# On the choice of pressure for a specified volume per atom in Al3Pt2 (P-3m1)

We determine the pressure for which the volume per atom of Al3Pt2 (P-3m1) comes to 15.75 Å³, within 0.06 Å³, by a sequence of calculations with MEAM in LAMMPS 22 Jul 2025. At settings other than 0, 4, 8, 12 and 16 GPa, no runs could be done.

The calculation at 0 GPa serves as a starting point and gives 16.23 Å³. It is known that pressure lowers the volume per atom. With the current value too high, the search therefore moves to 4 GPa, where the result is 15.87 Å³.

The last step went in the right direction but not far enough. The next run is at 8 GPa, further along, and gives 15.55 Å³. No available setting meets the tolerance. The target of 15.75 Å³ lies between the results for the neighbouring settings 4 GPa and 8 GPa, of which 4 GPa comes closer, at 15.87 Å³. A straight line through the two results reaches the target near 5.5 GPa.